Among 9 films that contain aluminium, the one sought has an ionisation energy of 5.47 eV, allowing 0.09 eV. Its ionisation energy is obtained candidate by candidate with AM05 in Quantum ESPRESSO 7.5. The crystal structures had been relaxed with PBE before these calculations.

Earlier calculations give the band gap of each candidate, as listed below.

| candidate | crystal structure | film | band gap (eV) |
|---|---|---|---|
| ScAlInN3(001) | – | 13 Å, In at the surface | 0.3 |
| AlAs(110) | – | 10 Å, As at the surface | 0.8 |
| Al2InAs2P(100) | Imm2 | 8.2 Å | 1.2 |
| Sc2AlN3(001) | Immm | 18.5 Å | 0.6 |
| Al2GaAs2P(010) | Cm | 6.0 Å | 0.4 |
| Al6As5P(10-10) | P31m | 6.0 Å | 1.0 |
| AlP(10-10) | wurtzite | 6.7 Å | 1.8 |
| Al5Sb2As3(110) | – | 10 Å, Sb at the surface | 0.3 |
| Al5As3P2(110) | – | 10 Å, P at the surface | 0.8 |

For films that contain aluminium, earlier results show that the ionisation energy is mostly higher where the band gap is larger. This rule guides which candidate comes next. Starting with AlAs(110) gives 5.30 eV. The value is below the target. A candidate with a larger band gap, Al6As5P(10-10) at 1.0 eV, gives 5.44 eV. The search ends here, since this crystal meets the target of 5.47 eV.